Which of 10 crystals that contain iodine has an entropy at 298 K of 58.5 J/(K·mol of atoms), within 0.9 J/(K·mol of atoms)? We calculate the entropy at 298 K for one candidate at a time, with PBEsol in Quantum ESPRESSO. The table below lists the volume per atom of every candidate, taken from earlier calculations.

```
candidate    structure  volume per atom (Å³)
NaIO4           I4_1/a                14.066
Ca2AsI            R-3m                29.770
CsRb2I3          P-3m1                42.830
CsRbI2          P4/mmm                52.381
Rb4IBr3          Pm-3m                42.438
LiI        zinc blende                31.705
Cu2IBr           P-4m2                23.861
K2IBr           P4/mmm                38.891
Ba2CuIO2          R-3m                27.090
SrIF            P4/nmm                26.202
```

In earlier results for crystals that contain iodine, the entropy at 298 K mostly rises with the volume per atom, so a larger volume per atom points to a higher entropy at 298 K. This guides our choice.

Starting with NaIO4, we get an entropy at 298 K of 24.9 J/(K·mol of atoms).

Since the value is too low, the next candidate has a larger volume per atom: CsRb2I3 with 42.830 Å³, giving 60.0 J/(K·mol of atoms).

A linear estimate from the last two results points to a volume per atom near 41.601 Å³. The closest remaining candidate is Rb4IBr3, at 42.438 Å³, which gives 56.1 J/(K·mol of atoms).

The search ends here without a match. From the results so far and the search rule, the crystal we want should have a volume per atom between 42.438 Å³ and 42.830 Å³, but none of the untried candidates falls in that range. The closest result was that of CsRb2I3, at 60.0 J/(K·mol of atoms).